To find the biaxial strain in the (001) plane at which NbW3SeS7 (Pm) has a volume per atom of 16.78 Å³ within 0.06 Å³, runs at several settings are calculated with GFN1-xTB in tblite 0.8.0. Calculations are available only at -2, -1, 0, +1 and +2 %.

At -2 %, the first calculation gives 16.46 Å³.

So far the value is too low. It is known that stretching a crystal usually gives it more volume, and this points to 0 % as the next setting. The calculation there gives 17.03 Å³.

The last two runs, joined by a straight line, point to about -0.9 %. The nearest setting on offer is -1 %. It gives 16.74 Å³.

The result is within the tolerance, and with that the search is complete after three runs.